The task is to pick, from 10 crystals that contain germanium, the one whose minimum direct gap is 2.48 eV within 0.05 eV. We work through the candidates one by one, using LDA in CP2K. Before these calculations, the crystal structures had been relaxed with a different method, r2SCAN+rVV10.

The table below gives the mean atomic mass of each candidate, which we know beforehand.

| candidate | structure | mean atomic mass (u) |
|---|---|---|
| Ge3Sn5O8 | P4mm | 58.71 |
| GeSb4Te7 | P-3m1 | 121.07 |
| Sc2Ge2O5 | P-3m1 | 35.02 |
| Ge4TeSeS2 | Pm | 70.15 |
| MgCdGe2O4 | P4mm | 43.25 |
| GeSnSeS | Pm | 75.59 |
| Zn3GeO4 | R3m | 41.60 |
| GeSn3O4 | Cm | 61.59 |
| CdGePb2O4 | I4mm | 82.93 |
| Mg3GeO4 | Cm | 26.19 |

A useful pattern from earlier results: among crystals that contain germanium, a higher mean atomic mass mostly comes with a smaller minimum direct gap. We will use this as a guide. Our first calculation is for GeSn3O4, with a result of 1.66 eV. We are below the target, so we go to Sc2Ge2O5, whose mean atomic mass of 35.02 u is lower. This gives 0.97 eV. Against our expectation, Sc2Ge2O5 gives a result further from the target. Clearly more than the mean atomic mass matters here, and we carry on. We are below the target, so we go to Mg3GeO4, whose mean atomic mass of 26.19 u is lower. This gives 2.49 eV. This crystal matches the target closely enough, and the search is complete.